The question here is which of 11 crystals that contain niobium has a formation energy of -2.7146 eV/atom, within 0.1000 eV/atom. The formation energy is calculated with MS2 in VASP 6.6.1, one candidate at a time.

The volume per atom of each candidate is known from earlier calculations and is listed below.

| candidate | volume per atom (Å³) |
|---|---|
| NbCrN2 (P-6m2) | 9.6 |
| Nb3Ga (Pm-3n) | 17.2 |
| NbRe (Cmmm) | 16.0 |
| K4TaNb3S12 (R3m) | 23.7 |
| TiNbPb2O6 (Pmm2) | 12.9 |
| Nb3In (Pm-3n) | 18.4 |
| Li2TaNbO6 (P4/m) | 11.3 |
| TaNbW2 (P4/mmm) | 16.5 |
| K2TaNbO6 (Fm-3m) | 12.9 |
| TiNbSiGe (Pmm2) | 15.7 |
| Nb2W2Si3Ge (Pmm2) | 15.4 |

Among crystals that contain niobium, a larger volume per atom has mostly gone with a higher formation energy in earlier results. We use this to pick the next candidate.

Starting with Nb3In, we obtain -0.0470 eV/atom. The value is too high, which points to a smaller volume per atom. The next choice, Li2TaNbO6 at 11.3 Å³, yields -2.6647 eV/atom. This is the crystal we were looking for, and the search ends here.